**A search over biaxial strain in the (100) plane for a chosen mean nearest-neighbour distance of Al2Ni (C2/m)**

The aim was to find the biaxial strain in the (100) plane at which the mean nearest-neighbour distance of Al2Ni (C2/m) reached 2.486 Å, within 0.001 Å. This was done with r2SCAN calculations in VASP 6.6.1. Runs could be performed only at -1.5, -0.75, 0, +0.75 and +1.5 %.

The search began at +0.75 %, which gave 2.474 Å. The value lay below the target, but one run did not indicate the direction of change. A second run at 0 % gave 2.477 Å. Drawing a straight line through the last two results placed the target near -2.25 %. The closest setting available was -1.5 %, and it gave 2.486 Å. Since this fell within the tolerance, the search stopped after three runs.

The complete sequence of runs is summarised in the table that follows.

| strain (%) | mean nearest-neighbour distance (Å) |
|---|---|
| 0.75 | 2.474 |
| 0 | 2.477 |
| -1.5 | 2.486 |